The question is at which pressure the mean nearest-neighbour distance of Si6GeSn (P-42m) reaches 2.3863 Å, within 0.0020 Å. Calculations with LDA in GPAW answer it. Calculations are available only at 0, 1.5, 3 and 6 GPa, so the answer must be chosen from these settings.

A first calculation at 3 GPa yields 2.3608 Å. Because pressure usually brings the atoms closer together, a value that is too low calls for a move to 0 GPa. That setting gives 2.3875 Å. The result is within the tolerance, which ends the search after two runs. An interpolation between runs gives about 0.13 GPa as the setting for exactly 2.3863 Å.